For Mo (bcc), we need the strain along [110] under uniaxial stress at which its volume per atom comes to 15.352 Å³ within 0.006 Å³. We find it with PBEsol runs in VASP. Any run has to use one of -1, -0.5, 0, +0.5 and +1 %.

At +1 %, the first result is 15.401 Å³.

It is known that stretching a crystal usually gives it more volume. As the current value is too high, the search moves to 0 % and obtains 15.339 Å³.

The results at 0 % and +1 % enclose the target, so +0.5 % comes next and yields 15.370 Å³.

Closest to 15.352 Å³ is 0 %, with 15.339 Å³, but it still lies outside the tolerance, as does its neighbour in the pair 0 % and +0.5 %. The target lies between their results. Drawing a straight line between them, it would be met at about +0.21 %.